Calculations at the PET-OMat-S level with UPET 0.3.1 were used to find the strain along [001] under uniaxial stress for which the volume per atom of Ag (fcc) equals 17.815 Å³ to within 0.004 Å³. The available settings are restricted to -2, -1, 0, +1 and +2 %.

The first calculation, performed at +1 %, yielded 17.882 Å³. The value obtained so far was too high. Since stretching a crystal usually gives it more volume, the search moved to -1 %, which gave 17.843 Å³.

The target is reached at about -2.4 % according to a straight line through the last two results. At -2 %, the closest available setting, 17.816 Å³ was found. Agreement within the tolerance was thereby reached after three runs, and the search was ended.